### Solution: choosing the strain along [010] under uniaxial stress that gives ZrTi3Si4 (P2_1/m) its wanted volume per atom

Problem: at which strain along [010] under uniaxial stress does the volume per atom of ZrTi3Si4 (P2_1/m) reach 15.702 Å³, within 0.009 Å³? Calculations with PET-MAD-S 1.6 in UPET 0.3.1 answer this. Results can be obtained for 0, +0.75, +1.5 and +2.25 %, and for no other settings.

A first calculation at +1.5 % yields 15.683 Å³. Here the value is too low. It is known that stretching a crystal usually gives it more volume, so +2.25 % is chosen next. The run gives 15.729 Å³. Conclusion: no setting meets the target. +1.5 % and +2.25 % are neighbours, and the target of 15.702 Å³ falls between their results without either coming within the tolerance. Closest is +1.5 % at 15.683 Å³, and linear interpolation puts the target near +1.81 %.